This exercise finds the biaxial strain in the (001) plane giving AgBi2S3Cl (P2_1/m) a volume per atom of 22.63 Å³, within 0.04 Å³. All runs are PET-OMAD-S calculations in UPET. The choice of settings is limited to -2, -1, 0, +1 and +2 %.

At 0 %, the first calculation yields 22.56 Å³.

The value so far is too low. Since stretching a crystal usually gives it more volume, the next run uses +2 %. It gives 22.93 Å³.

The target lies between the results at 0 % and +2 %, so the next run is at +1 %. It gives 22.74 Å³.

The settings 0 % and +1 % are neighbours, and the target of 22.63 Å³ lies between their results. Neither result is within the tolerance. The closest is 0 %, with 22.56 Å³. A straight line between the two results reaches the target at about +0.4 %.